We search 13 crystals of three elements for an elastic constant C11 of 549 GPa, within 20 GPa. One candidate is calculated at a time, with MACE-MPA-0 in MACE.

Earlier calculations give the volume per atom of every candidate. The values are listed below.

```
candidate	structure	volume per atom (Å³)
NbV2C3	P-3m1	9.813
Ni3Cu3Sn2	R3m	13.620
BaBe2P2	I4/mmm	18.535
In5BN6	R3	13.749
Mn2FeNi	P4/mmm	12.017
Sc2Se2S	P-6m2	25.451
Li3Ga2Ag3	P-6m2	16.399
W2Mo3N5	P-6m2	9.901
Hf2InN	P6_3/mmc	16.800
InCuPt2	P4/mmm	15.857
ZnHg3S4	P6_3mc	25.111
ScInO3	R32	12.647
Nb3Cr3Si2	R32	14.155
```

The choice follows a trend seen in earlier results for crystals of three elements. When the volume per atom is larger, the elastic constant C11 is mostly lower.

The first candidate is InCuPt2. Its elastic constant C11 comes out as 231 GPa.

The result is below the target. Next is NbV2C3, whose volume per atom is smaller, at 9.813 Å³. It gives 542 GPa.

This is the crystal the search looked for.